The task: among 8 crystals of the CsCl type, find one with an elastic constant C12 of 139.07 GPa, within 5.00 GPa. Each candidate is calculated in turn with PET-OMat-S in UPET.

From earlier calculations, we already have the mean nearest-neighbour distance for each candidate:

| candidate | mean nearest-neighbour distance (Å) |
|---|---|
| PtGe | 2.767 |
| InNi | 2.726 |
| CaAg | 3.222 |
| CuRh | 2.572 |
| NbCo | 2.678 |
| LaAl | 3.293 |
| MgPd | 2.759 |
| MnAu | 2.781 |

A rule from earlier results applies to crystals of the CsCl type. Those with a larger mean nearest-neighbour distance mostly have a lower elastic constant C12. So the mean nearest-neighbour distance guides the choice.

1. First up: MgPd, with an elastic constant C12 of 98.33 GPa.
2. The value is below the target. Next is CuRh, with a smaller mean nearest-neighbour distance of 2.572 Å. It gives 172.81 GPa.
3. Linear estimate: mean nearest-neighbour distance near 2.657 Å. Of the remaining crystals, NbCo is closest (2.678 Å). The calculation gives 156.07 GPa.
4. That is too high. So a crystal with a larger mean nearest-neighbour distance comes next: InNi, whose mean nearest-neighbour distance is 2.726 Å. It gives 98.59 GPa.

The search ends here without a match. From the results so far and the rule behind the search, the wanted crystal should have a mean nearest-neighbour distance between 2.678 Å and 2.726 Å. None of the untried candidates falls in that range. The closest result came from NbCo, at 156.07 GPa.